### Screening of crystals that contain indium for a target effective electron mass

Among 14 crystals that contain indium, a crystal with an effective electron mass of 0.42 mₑ (tolerance 0.03 mₑ) was sought. Each candidate was calculated in turn with r2SCAN in VASP.

Values of minimum direct gap for all candidates, taken from previous calculations, were as follows.

```
candidate           minimum direct gap (eV)
Sc2In2BN5 (R3m)                       1.800
AlGaIn2As4 (P-42m)                    0.737
ScInBi2O6 (R3)                        3.648
AlInCdO4 (R3m)                        1.612
VInO4 (I4_1/a)                        2.108
In3AgP2Te2 (P-4m2)                    0.297
YSc2InN4 (C2/m)                       1.631
Sc3Zn2InO8 (R-3m)                     3.570
AlGa4In3N8 (Pm)                       1.146
InCu7O4 (C2/m)                        0.704
CsInI4 (Cmmm)                         1.453
In2Sn2O7 (Fd-3m)                      1.058
InCdBr3 (Pnma)                        2.586
Al2GaInSb4 (Cm)                       0.735
```

Earlier results for crystals that contain indium showed that those with a larger minimum direct gap mostly had a larger effective electron mass. This trend was used to choose the next candidate.

AlGa4In3N8 was calculated first. Its effective electron mass came out at 0.14 mₑ.

To bring the value up, a larger minimum direct gap was needed. VInO4, at 2.108 eV, was calculated and returned 1.15 mₑ.

A straight line through the last two results put the target at a minimum direct gap of about 1.413 eV. Of the remaining candidates, CsInI4 came nearest (1.453 eV) and gave 0.41 mₑ.

The requirement was met, and no further crystals were examined.